### Density of NiSiGe (half-Heusler) versus biaxial strain in the (001) plane: search for a target value

The density of NiSiGe (half-Heusler) should reach 5.968 g/cm³, within 0.009 g/cm³. The biaxial strain in the (001) plane needed for this is found by PBE calculations in CP2K 2026.2. Only the settings -2, -1, 0, +1 and +2 % are accessible to the calculations.

Starting at +2 %, the result is 5.871 g/cm³. The current value is too low, and stretching a crystal usually lowers its density. The search therefore moves to 0 %, which yields 5.965 g/cm³. This lies within the tolerance, and the search is complete.